Task: find the biaxial strain in the (001) plane that brings the volume per atom of Te2C (Pbcn) to 39.874 Å³ (tolerance 0.100 Å³). Method: HSE06+D3, program: VASP. Runs can be carried out at -2.4, -1.2, 0, +1.2 and +2.4 % and at no other setting.

Starting at 0 % gives 38.704 Å³. With the value too low, the next setting is chosen on the side indicated by physics: stretching a crystal usually gives it more volume. This gives +1.2 %, with the result 39.254 Å³. A straight line through the last two runs reaches the target at about +2.6 %. The nearest available setting is +2.4 %, which gives 39.920 Å³. The deviation from the target 39.874 Å³ is within the tolerance. The search ends here.